I looked for the biaxial strain in the (0001) plane at which the in-plane stress of ZnO (wurtzite) hits 2.2 GPa (tolerance 0.3 GPa), using PBEsol in Quantum ESPRESSO. Runs are only available at -1.5, -0.75, +0.75 and +1.5 %.

I started at -1.5 % and got -3.2 GPa. So far the result is too low. Because more stretching needs more tensile stress, the setting moves to -0.75 %, which gives -1.6 GPa. A linear estimate from the last two runs points to about +1.03 %, so I ran the nearest setting, +0.75 %: 1.6 GPa. Not far enough yet. Going further, to +1.5 %, gives 3.1 GPa. No setting reaches 2.2 GPa within the tolerance. +0.75 % and +1.5 % are neighbours and bracket it, but both miss. The closest is +0.75 % with 1.6 GPa, and a straight line between the two results crosses 2.2 GPa at about +1.05 %.